A search among crystals that contain zirconium for a given volume per atom

This page tracks a search through 11 crystals that contain zirconium for a volume per atom of 23.18 Å³ within 0.70 Å³, with each candidate calculated separately in VASP 6.6.1 at the PBE level.

Each candidate's mean atomic mass is known in advance, as shown in the following table.

| candidate | structure | mean atomic mass (u) |
|---|---|---|
| ZrIr3 | Cu3Au type | 167 |
| ZrTi | Cmmm | 70 |
| ZrHg3Sn | Pm-3m | 162 |
| Zr5N | F-43m | 78 |
| ZrSnI | P4/nmm | 112 |
| ZrSiO4 | I4_1/amd | 31 |
| Rb2ZrH4 | P4mm | 38 |
| Zr3TiN4 | P4/mmm | 47 |
| Zr3Al | Im-3m | 75 |
| Zr2S3 | R32 | 56 |
| ZrC | WC type | 52 |

To pick candidates, we rely on what earlier results for crystals that contain zirconium show: those with a higher mean atomic mass mostly also have a larger volume per atom.

The first candidate is Zr2S3, and its volume per atom comes out as 21.51 Å³.

Below target. A candidate with a higher mean atomic mass is taken: ZrTi, mean atomic mass = 70 u, giving 20.29 Å³.

Contrary to the rule of thumb, ZrTi takes us further from the target, which shows that the mean atomic mass alone does not decide the outcome. We carry on from here. Because the result is too low, we choose Zr3Al next, whose mean atomic mass of 75 u is higher. Its value is 23.08 Å³.

This is the crystal we were looking for, so the search ends here, after three runs.